**Search over biaxial strain in the (111) plane for a target volume per atom in AlRu (CsCl type)**

The target is a volume per atom of 13.738 Å³ for AlRu (CsCl type), with a tolerance of 0.010 Å³. We vary the biaxial strain in the (111) plane and compute each setting with PBE in CP2K. We restrict the calculations to the settings -0.5, 0, +0.5 and +1 %, since the setup admits no others.

At 0 %, the first calculation yields 13.548 Å³. The current value is too low. Since stretching a crystal usually gives it more volume, the search moves to +0.5 %, which gives 13.641 Å³. A linear estimate from the last two runs places the target near +1.02 %. We run at +1 %, the closest setting available, and obtain 13.737 Å³. That meets the tolerance, so no further run is needed.